Using r2SCAN in VASP, we searched for the biaxial strain in the (0001) plane at which Al (hcp) has a volume per atom of 15.71 Å³, within 0.02 Å³. Only -1, -0.5, 0, +0.5 and +1 % are available as settings for the runs.

We started at +1 %. This gives 16.13 Å³.

It is known that stretching a crystal usually gives it more volume. The result so far was too high, so the next setting was +0.5 %. This gave 16.04 Å³.

From a straight line through the last two results, the target lies at about -1.33 %. At -1 %, the closest setting, the value is 15.71 Å³.

This lies within the tolerance, which ends the search after three runs.

The following table gives every run, in the order in which it was carried out.

```
strain (%)  volume per atom (Å³)
1                          16.13
0.5                        16.04
-1                         15.71
```